For LaYAl2O6 (Imm2), the density depends on the strain along [001] under uniaxial stress. We look for the setting that gives 6.029 g/cm³, within 0.006 g/cm³, using PBEsol in VASP. Only a fixed set of settings can be run: -4.5, -3, -1.5 and 0 %.

At 0 %, the starting point, the value comes out as 5.990 g/cm³. Here the result is too low. Since stretching a crystal usually lowers its density, we can tell where to look rather than guess. The next run uses -3 %, and it yields 6.073 g/cm³. The last two runs define a straight line. It meets the target at about -1.4 %, so we take the nearest setting, -1.5 %. The result is 6.032 g/cm³. We are now within the tolerance, and the search is complete.